**Screening crystals of two elements for a target maximum zone-centre phonon frequency without LO shift**

The question was which of 10 crystals of two elements had a maximum zone-centre phonon frequency without LO shift of 118.30 cm⁻¹, within 20.00 cm⁻¹. I calculated the maximum zone-centre phonon frequency without LO shift for one candidate at a time with vdW-DF-cx in SIESTA. Here is the mean atomic mass for each candidate, which was known beforehand.

```
candidate	structure	mean atomic mass (u)
Cd2Pb	antifluorite	144
InN	wurtzite	64
AgF	CsCl type	63
TiSn	P6_3/mmc	83
CuSn	NiAs type	91
ZrS2	fluorite	52
ZrTa2	cubic Laves	151
Ag2O	Pn-3m	77
ZrO2	fluorite	41
LaAs	rock salt	107
```

Among crystals of two elements, earlier results showed mean atomic mass and maximum zone-centre phonon frequency without LO shift mostly moving in opposite directions: a higher mean atomic mass usually meant a lower maximum zone-centre phonon frequency without LO shift. This guided the choice.

1. My first pick was InN, with a result of 538.42 cm⁻¹.
2. Since the value was too high, I went for Cd2Pb, with a higher mean atomic mass of 144 u. It came out at 100.26 cm⁻¹.

The result was within the tolerance, so the search among the crystals ended here after two runs.